We search 9 crystals that contain tin for one whose Young's modulus equals 198.30 GPa within 6.00 GPa. Each candidate requires a calculation with PET-OMat-S, carried out in UPET 0.3.1.

Values of the mean nearest-neighbour distance from earlier calculations are available for all candidates and are listed below.

| candidate | structure | mean nearest-neighbour distance (Å) |
|---|---|---|
| SnPbO3 | cubic perovskite | 2.2346 |
| Si4Ge5Sn | Cm | 2.4358 |
| Si11Sn | Cm | 2.3754 |
| Si6GeSnC4 | Cm | 2.0122 |
| SiGe2Sn3N8 | Cm | 1.9810 |
| Li2WSnO6 | R3 | 1.9670 |
| Ge2SnPb | P3m1 | 2.7260 |
| MgSnPbS3 | P3m1 | 2.8008 |
| Si2Ge7Sn3 | Cm | 2.5216 |

In earlier results for crystals that contain tin, the mean nearest-neighbour distance and the Young's modulus mostly move in opposite directions: a larger mean nearest-neighbour distance goes with a lower Young's modulus. This is used to select the next candidate.

1. The search opens with Si6GeSnC4. Its Young's modulus is 205.50 GPa.
2. Too high. We move to a larger mean nearest-neighbour distance and take SnPbO3, whose mean nearest-neighbour distance is 2.2346 Å. The result is 200.58 GPa.

The result falls within the tolerance, and the search among the crystals stops here after two runs.